Among 13 crystals that contain aluminium, one is to be found whose minimum direct gap equals 3.728 eV within a tolerance of 0.200 eV. The candidates are calculated one after another, with HSE06@PBE in GPAW. The crystal structures had been relaxed with r2SCAN before these calculations were made. Values of mean atomic mass, already available for all candidates, are listed here.

```
candidate           mean atomic mass (u)
Li3Al2GaO6 (C2/m)                  20.04
AlIn3N4 (Pc)                       53.43
Al2Sn2O7 (C2/m)                    36.67
Al3AsP2 (P3m1)                     36.30
Al2Ga3Sb5 (C2)                     87.19
Zn3Al2S6 (R3)                      40.22
Al4Br7 (R-3m)                      60.66
AlIn3AsP3 (Cm)                     67.41
MgZrAl2O6 (P4/mmm)                 26.55
LaAlO3 (Imma)                      42.78
Al2InAs2P (I-4m2)                  58.27
AlHO2 (Pmn2_1)                     15.00
InAlSb2 (I-42d)                    96.33
```

Among crystals that contain aluminium, a higher mean atomic mass has mostly been found to go with a smaller minimum direct gap. The choice of candidates is guided accordingly.

The first candidate is Li3Al2GaO6, and its minimum direct gap is found to be 7.389 eV. Since the result exceeds the target, the next candidate should have a higher mean atomic mass. Al4Br7 is chosen (60.66 u), and 3.239 eV is obtained. If the last two results are joined by a straight line, the target corresponds to a mean atomic mass of roughly 55.87 u. Among those not yet calculated, Al2InAs2P (58.27 u) is nearest, and the result is 1.989 eV. The outcome for Al2InAs2P moves away from the target, so the mean atomic mass is seen to be an imperfect guide. The search is continued with the remaining candidates. As the result is too low, Zn3Al2S6 is taken next, its mean atomic mass of 40.22 u being lower. The calculation gives 3.719 eV. This result is within the tolerance of the target, so the search among the crystals is complete.